Data on Be (hcp): c-axis Drude plasma energy versus strain along [0001] under uniaxial stress

At which strain along [0001] under uniaxial stress does the c-axis Drude plasma energy of Be (hcp) come to 4.925 eV, within 0.030 eV? The question was answered with optB88-vdW calculations carried out in VASP. Runs are available at -2.4, -1.2, 0, +1.2 and +2.4 % and at no other settings, which means the setting in question can only be one of these.

A first calculation at 0 % yields 4.690 eV. As the result is too low and the direction of change is not yet known, the next run is placed at +2.4 %, which yields 4.470 eV. From a straight line through the last two runs, the target should be reached at about −2.6 %. The next run is therefore made at −2.4 %, the nearest setting available, and gives 5.109 eV. A straight line through the last two runs reaches the target at about −1.0 %, so the nearest available setting, −1.2 %, is taken next and gives 4.935 eV. The result is within the tolerance of the target, which concludes the search.